Using GPAW 26.7.0 with HSE06@PBE, 11 crystals that contain oxygen are screened one at a time for a band gap of 4.20 eV, within 0.09 eV. Relaxation of the crystal structures had been carried out with r2SCAN beforehand.

For guidance, the table gives the already known mean atomic mass of every candidate.

| candidate | structure | mean atomic mass (u) |
|---|---|---|
| MgHfZnSnO6 | R3 | 48.29 |
| ZnCdSiGeO6 | R3 | 37.45 |
| LaGaO3 | R-3c | 51.33 |
| Zr3GeO8 | Pmmm | 39.52 |
| SrCaHf2O6 | P4/mmm | 58.07 |
| LuAl2InO6 | R3 | 43.97 |
| BPO4 | P3_121 | 17.63 |
| BaO2 | Pnma | 56.44 |
| NaClO4 | F-43m | 20.41 |
| MgAlGaO4 | Imma | 26.43 |
| MgSnB2O6 | R-3 | 26.06 |

Among crystals that contain oxygen, a higher mean atomic mass has mostly gone with a smaller band gap in earlier results, and the search uses this as a guide.

First up is Zr3GeO8, at 3.12 eV.

The value is below target. A lower mean atomic mass should help, so MgAlGaO4 (mean atomic mass 26.43 u) was run next and gives 5.78 eV.

The next choice follows a straight line through the last two results, which reaches the target at a mean atomic mass near 34.21 u. Nearest remaining is ZnCdSiGeO6 (37.45 u), with 4.21 eV.

ZnCdSiGeO6 meets the target with 4.21 eV, after three runs.